This section determines, by HISS calculations in the unnamed code, the thickness of a hydrogen-capped film with (311) faces that brings the minimum direct gap of Si (diamond) to 2.26 eV within 0.04 eV. The atomic positions and cell shapes come from an earlier relaxation with HSE06. Calculations are available only at the following settings: 6.6, 9.8, 13.1 and 16.4 Å.

Starting at 9.8 Å, the result is 2.52 eV.

Since the result lies above the target and one run fixes no direction, a further run is made at 13.1 Å. It yields 2.27 eV. With this result the target of 2.26 eV is reached within the tolerance, and the search stops.